## A search over the share of O replaced by Se for a target bulk modulus of SrO (rock salt)

The aim is to find the share of O replaced by Se at which the bulk modulus of SrO (rock salt) equals 55.29 GPa to within 2.00 GPa. I use PBEsol calculations carried out with VASP 6.6.1. Calculations were feasible at 0, 25, 50, 75 and 100 % and at no other setting.

I begin at 0 %, where I find 93.95 GPa. My first result, obtained at one limit of the settings, exceeded the target. With only one direction left to explore, I ran 50 % next and obtained 56.38 GPa. This matches the target of 55.29 GPa within the tolerance, so I stopped the search after two runs.